## Finding a target net spin moment per atom within crystals that contain iron

Among 10 crystals that contain iron, I search for a net spin moment per atom of 0.41 μB within 0.06 μB, using PBEsol in GPAW 26.7.0 for one candidate after another. I list below the density of states near the Fermi level of each candidate, as known from earlier calculations.

```
candidate    structure  DOS within 0.2 eV of the Fermi level (states/eV per atom)
SrHfFe4Ge4        C2/m                                                       0.64
Fe2NiPt           Pmmm                                                       0.62
Ca2FeTeO6        Fm-3m                                                       0.34
MnFeBi2O6           R3                                                       0.40
Fe3Ni             Cmmm                                                       1.12
MnAlFeAs          P2_1                                                       0.62
Fe3Ge       Cu3Au type                                                       0.75
LuFe2B2C        I4/mmm                                                       0.45
Fe2CoRh         P4/mmm                                                       0.81
Fe2Ni4PdPt        Amm2                                                       0.80
```

In earlier results for crystals that contain iron, the net spin moment per atom mostly rises with the density of states near the Fermi level, so a higher density of states near the Fermi level points to a larger net spin moment per atom. I picked candidates on that basis.

Fe2NiPt comes first, and its net spin moment per atom is 1.61 μB. Too high, so next comes Ca2FeTeO6 with a lower density of states near the Fermi level of 0.34 states/eV per atom, giving 0.41 μB. So this crystal is the one I was looking for, found after two runs.